### Search over share of K replaced by Rb for a wanted formation energy in K2SnI6 (P2_1/c)

Goal: the share of K replaced by Rb at which K2SnI6 (P2_1/c) has a formation energy of -1.1709 eV/atom, within 0.0010 eV/atom. Calculations with r2SCAN in GPAW. Settings other than 0, 25, 50, 75 and 100 % cannot be run.

Beginning at 0 %: -1.1648 eV/atom.

Since the first run already sat at an end of the range and came out too high, the search can only move the other way. 50 % gives -1.1779 eV/atom.

The last two points, joined by a straight line, give about 23 %. Closest available is 25 %, giving -1.1710 eV/atom.

This lies within tolerance. No further runs are needed.

Each run made so far appears below, in the order it was made.

```
share replaced (%),formation energy (eV/atom)
0,-1.1648
50,-1.1779
25,-1.1710
```